The question is which of 12 crystals of space group Fd-3m has an elastic constant C44 of 51.32 GPa, within 3.00 GPa. Candidates were calculated one after another with MACE-MPA-0 using MACE. The candidates are listed below together with their mean nearest-neighbour distance, as determined in earlier calculations.

```
candidate  mean nearest-neighbour distance (Å)
RbOs2Se6                                2.6141
Lu2Ge2O7                                1.9805
CsAlS2                                  2.7285
Lu2Sn2O7                                2.1097
Sn2As2O7                                2.1137
Si3Sb4                                  2.6690
NaTe2O6                                 2.1313
In3Te4                                  2.9246
Ta2Hg2O7                                2.0757
Ta2Zn2O7                                2.0442
Lu2Si2O7                                1.8886
Cd2Bi2O7                                2.1814
```

The selection was guided by earlier results for crystals of space group Fd-3m, in which a larger mean nearest-neighbour distance is mostly accompanied by a lower elastic constant C44. A value of 56.63 GPa was obtained for the first candidate, Sn2As2O7. This result is too high, so a candidate with a larger mean nearest-neighbour distance was taken next: Cd2Bi2O7, with a mean nearest-neighbour distance of 2.1814 Å. It gave 49.68 GPa. The result matches the target of 51.32 GPa, and the search among the crystals was ended.